Among 13 crystals of space group Pm-3m that contain nitrogen, a crystal with a density of 4.736 g/cm³ (tolerance 0.200 g/cm³) was sought. Each candidate was calculated in turn with SevenNet-l3i5 in SevenNet.

The mean atomic mass of each candidate was already known and is listed below.

| candidate | mean atomic mass (u) |
|---|---|
| Mg4N | 22.2 |
| CdNi3N | 60.5 |
| Ho3ScN4 | 74.5 |
| Sc3GaN4 | 32.6 |
| Hf3VN4 | 80.3 |
| Al3NiN | 30.7 |
| Ca3BiN | 68.6 |
| Ti3VN4 | 31.3 |
| V4CN3 | 32.2 |
| Zr3VN4 | 47.6 |
| Y4PN3 | 53.6 |
| PdCu3N | 62.2 |
| La3InN | 109.1 |

The choice was guided by earlier results for crystals of space group Pm-3m that contain nitrogen, among which a higher mean atomic mass mostly went with a higher density. The search started with Y4PN3, which gave 5.242 g/cm³. The value was above the target. Zr3VN4 followed, with a lower mean atomic mass of 47.6 u, and yielded 6.747 g/cm³. Zr3VN4 did not follow the rule of thumb: its result moved away from the target. The mean atomic mass alone was therefore not decisive, and further candidates were calculated. With the result too high, the search moved to a lower mean atomic mass: Al3NiN (30.7 u), which gave 4.300 g/cm³. A straight-line estimate through the two latest results pointed to a mean atomic mass near 33.7 u. Among the candidates left, Sc3GaN4 (32.6 u) was closest. Its result was 4.820 g/cm³. This crystal matched the requirement, and the search ended after four runs.